I searched for the pressure at which the lattice parameter c of Zr2TiVSi4 (Pmmm) comes to 7.55 Å, with a tolerance of 0.01 Å, running PBE in VASP 6.6.1. Keep in mind that I can only compute at 0, 2.5, 5 and 7.5 GPa.

I started at 0 GPa and got 7.57 Å. So far the value is too high. We know that pressure usually shortens the lattice parameters, so the next setting I tried was 5 GPa. It gave 7.52 Å.

From a linear estimate on the last two runs, the target should be at about 2.0 GPa. I went with 2.5 GPa, the nearest option, and it gives 7.55 Å. That falls inside the tolerance, and the search took three runs in total.